**A crystal with a chosen elastic constant C11 among crystals with the rock-salt structure**

Aim: find which of 9 crystals with the rock-salt structure has an elastic constant C11 of 88 GPa, within 6 GPa. The elastic constant C11 is calculated with PBEsol in SIESTA 5.4.2, one candidate at a time.

Earlier calculations give the mean nearest-neighbour distance of each candidate. The table lists them.

```
candidate  mean nearest-neighbour distance (Å)
ZrGe                                      2.72
HgS                                       2.73
CaTe                                      3.16
SrTe                                      3.31
SnSe                                      3.00
CaO                                       2.39
BaTe                                      3.47
YAs                                       2.88
CaSe                                      2.94
```

Guide for the search: in earlier results for crystals with the rock-salt structure, the elastic constant C11 is mostly lower where the mean nearest-neighbour distance is larger. The first candidate, SnSe, gives 145 GPa. The last result is too high, so the search moves to a larger mean nearest-neighbour distance. SrTe (3.31 Å) gives 90 GPa. This crystal meets the target. The search is complete.